For Ga3InO6 (Cm), the share of Ga replaced by Al is changed until the density comes to 4.9 g/cm³, within 0.1 g/cm³. Method: PBE. Program: VASP. Runs are available only at 0, 33.3, 66.7 and 100 %.

The search starts at 33.3 %. The result is 5.5 g/cm³.

This is above the target. To find the direction, a second run is made at 100 %. It gives 4.5 g/cm³.

By a straight line through the last two results, the target lies near 73 %. So the next run is at 66.7 %. It gives 4.9 g/cm³.

This meets the target of 4.9 g/cm³. No further runs.